Finding the thickness of a film with (11-20) faces that gives Ag2PdSn (P3m1) a chosen surface energy

Goal of this search: a surface energy of 0.81 J/m² for Ag2PdSn (P3m1), with a tolerance of 0.01 J/m². The setting varied is thickness of a film with (11-20) faces. Calculations use PBEsol in GPAW. Each run must use one of the listed settings. These are 4.6, 6.1, 7.7 and 9.2 Å.

We start at 4.6 Å. The result is 0.92 J/m².

At the end of the range, the first run gave a value that is too high. That leaves settings on one side only. Next is 7.7 Å, which gives 0.81 J/m². Close enough. The target of 0.81 J/m² is reached, and the search ends after two runs.